What strain along [110] under uniaxial stress gives CuPt7 (Fm-3m) a density of 20.461 g/cm³, within 0.005 g/cm³? EAM calculations in LAMMPS provide the answer. Calculations are available only at -1, -0.5, 0, +0.5 and +1 %.

At 0 %, the first run gives 20.489 g/cm³. So far the result is too high, and stretching a crystal usually lowers its density. The search therefore continues with +0.5 %, giving 20.462 g/cm³. This meets the target: at +0.5 % the value is 20.462 g/cm³, found after two runs.